### Screening of films that contain indium for a target electron affinity

The task was to find which of 12 films that contain indium has an electron affinity of 4.50 eV, within 0.03 eV. The electron affinity was calculated for one candidate at a time with PBEsol in GPAW 26.7.0. From earlier calculations, the band gap was available for every candidate:

| candidate | crystal structure | film | band gap (eV) |
|---|---|---|---|
| GaInN2(11-20) | P3m1 | 10.1 Å | 0.79 |
| Al5InAs6(010) | Cm | 6.1 Å | 0.27 |
| InTlS2(11-20) | R-3m | 3.8 Å | 1.65 |
| In2AsN(11-20) | R3m | 7.7 Å | 0.34 |
| In2BAs3(11-20) | P3m1 | 6.0 Å | 0.34 |
| GaInTe2(11-20) | R-3m | 4.2 Å | 0.39 |
| In2CuAgS4(100) | I-4 | 5.6 Å | 0.87 |
| AlInSbAs(11-20) | R3m | 8.6 Å | 0.87 |
| InAgS2(110) | I-42d | 8.2 Å | 1.21 |
| GaInSbP(11-20) | R3m | 8.4 Å | 0.88 |
| InAs(10-10) | wurtzite | 14.9 Å | 0.41 |
| In2Te5(100) | I4/m | 12.0 Å | 0.97 |

Previous results for films that contain indium had shown that a larger band gap was mostly accompanied by a smaller electron affinity, and the next pick was based on this.

AlInSbAs(11-20) was calculated first. Its electron affinity came out at 4.08 eV. To bring the value up, a smaller band gap was needed. In2AsN(11-20), at 0.34 eV, was calculated and returned 4.50 eV. The requirement was met, and no further crystals were examined.